The task is to find the thickness of a film with (010) faces that brings the surface energy of TiSi (Cmmm) to 1.25 J/m², within 0.01 J/m². Each run is a calculation with PBEsol in VASP. Only the settings 4.1, 6.2, 8.3 and 10.3 Å can be computed. Values between them are not available.

The first run, at 6.2 Å, gives 1.34 J/m². The value is too high, but one run gives no direction. A further run at 10.3 Å is needed. It yields 1.40 J/m². The value moved away from the target. We therefore turn to 4.1 Å, on the opposite side. The result is 1.26 J/m². This lies within the tolerance of the target, so the search ends.